Among 9 crystals with the rock-salt structure, I wanted one with a minimum direct gap of 1.63 eV, to within 0.20 eV. The minimum direct gap was calculated with GLLB-SC in GPAW 26.7.0 for one candidate at a time. All structures come from an earlier relaxation with r2SCAN.

The candidates, with their known mean atomic mass:

\begin{tabular}{lr}
\hline
candidate & mean atomic mass (u) \\
\hline
LiI & 66.9 \\
SrSe & 83.3 \\
BaS & 84.7 \\
RbBr & 82.7 \\
PbTe & 167.4 \\
LiBr & 43.4 \\
AgBr & 93.9 \\
NaCl & 29.2 \\
GaN & 41.9 \\
\hline
\end{tabular}

In earlier results for crystals with the rock-salt structure, the minimum direct gap is mostly smaller when the mean atomic mass is higher. This trend guides the choice.

First candidate: LiBr, with 8.42 eV.

That is too high, so next is a crystal with a higher mean atomic mass: PbTe, with 167.4 u. It gives 1.51 eV.

This crystal is the match, and the search is finished after two runs.